Finding a chosen band gap among crystals of space group C2/m that contain oxygen

Question: which of 11 crystals of space group C2/m that contain oxygen has a band gap of 1.8 eV, within 0.1 eV? The band gap is calculated for one candidate at a time, with PBEsol in the unnamed plane-wave code.

The table below gives the formation energy of the candidates as found in earlier calculations.

\begin{tabular}{lr}
\hline
candidate & formation energy (eV/atom) \\
\hline
AlGa2Au3O6 & -1.455 \\
Cr2GaAuO4 & -1.420 \\
Y2InCu3O6 & -1.969 \\
AlGa2Cu3O6 & -1.618 \\
TiO & -2.654 \\
Al2Ga2SiO8 & -2.528 \\
AlGa2Ag3O6 & -1.534 \\
Lu2Pb2O7 & -1.997 \\
CrCo2Pd3O6 & -1.062 \\
Na2GaCoO4 & -1.614 \\
Mg2GeSnO6 & -2.053 \\
\hline
\end{tabular}

Among crystals of space group C2/m that contain oxygen, a higher formation energy mostly goes with a smaller band gap, according to earlier results. The choice follows this.

1. The first calculation, for Na2GaCoO4, gives 1.1 eV.
2. To bring the value up, Y2InCu3O6 is chosen (formation energy -1.969 eV/atom, lower). Result: 1.9 eV.

It meets the target of 1.8 eV. This is the crystal sought.